**The surface energy of films with (010) faces that contain selenium and the search for a target value**

We look among 9 films with (010) faces that contain selenium for a surface energy of 0.20 J/m² within 0.03 J/m², calculating one candidate after another with PBEsol in VASP.

Known mean nearest-neighbour distances of the candidates, from earlier calculations:

\begin{tabular}{lrrr}
\hline
candidate & crystal structure & film & mean nearest-neighbour distance (Å) \\
\hline
Pt3TeSe4S(010) & Cm & 5.7 Å & 2.417 \\
Mg4TeSe3(010) & Cm & 4.3 Å & 2.534 \\
Bi3SbTe5Se(010) & Cm & 8.6 Å & 2.814 \\
Ag2Se(010) & Cmcm & 11.6 Å & 2.512 \\
CsGaSe3(010) & P2\_1/c & 6.4 Å & 2.620 \\
Zn2SeS(010) & Pmc2\_1 & 20.2 Å & 2.343 \\
HfPt2TeSe5(010) & Cm & 5.6 Å & 2.473 \\
NaLiSb2Se4(010) & Cm & 11.5 Å & 2.619 \\
Mg3Se2S(010) & Cmc2\_1 & 3.6 Å & 2.408 \\
\hline
\end{tabular}

Guide: for films with (010) faces that contain selenium, earlier results show a lower surface energy mostly where the mean nearest-neighbour distance is larger.

The first run, for CsGaSe3(010), gives 0.11 J/m². The result is too low. Mg4TeSe3(010), with the smaller mean nearest-neighbour distance of 2.534 Å, follows and gives 0.38 J/m². A straight line through the last two results puts the target at a mean nearest-neighbour distance of about 2.591 Å. Nearest among those left is NaLiSb2Se4(010) (2.619 Å), which gives 0.18 J/m². This crystal is therefore the answer, found after three runs.